At which pressure does the mean nearest-neighbour distance of NiPd3Ge4 (Pm) reach 2.411 Å, within 0.002 Å? I answer this with PBEsol calculations in VASP 6.6.1. The available settings are 0, 2.5, 5, 7.5 and 10 GPa. I cannot run the calculation at any other value.

My first run is at 0 GPa and gives 2.437 Å.

So far the result has been too high. Pressure usually brings the atoms closer together, which is why I chose 5 GPa for the next run. The result was 2.419 Å.

From the last two runs, a linear estimate gives roughly 7.2 GPa. I use 7.5 GPa, as close as the settings allow, and get 2.410 Å.

This meets the target: 7.5 GPa gives 2.410 Å. I needed three runs.